The aim was to find which of 13 crystals of space group Pm that contain sulfur had a band gap of 1.67 eV, within 0.10 eV. The band gap was calculated for one candidate at a time with r2SCAN in VASP. The geometries came from an earlier relaxation with PBEsol. The table below gives the known mean atomic mass of every candidate.

```
candidate      mean atomic mass (u)
Mg6Te3Se2S                       60
Ag2SeC2SN2                       47
Cd6Te3Se2S                      104
Pt3SnTe2Se3S3                   108
Rb2Se2SN2O3                      44
TaVS5                            56
Ta3VS10                          65
Zn3HgS4                          66
GaInSeS                          74
ZnHg3TeSe2S                     123
Y4S3O3                           50
Mg2ZnCdS2O2                      40
ZnCd3Te2SeS                      96
```

The search drew on earlier results for crystals of space group Pm that contain sulfur, in which a higher mean atomic mass mostly coincided with a smaller band gap.

1. For Ag2SeC2SN2, the first candidate, the result was 2.34 eV.
2. Above target, so the search moved to a higher mean atomic mass: Zn3HgS4 (66 u) gave 1.64 eV.

With this result inside the tolerance, the crystal was identified and no further candidates were examined. The search used two runs.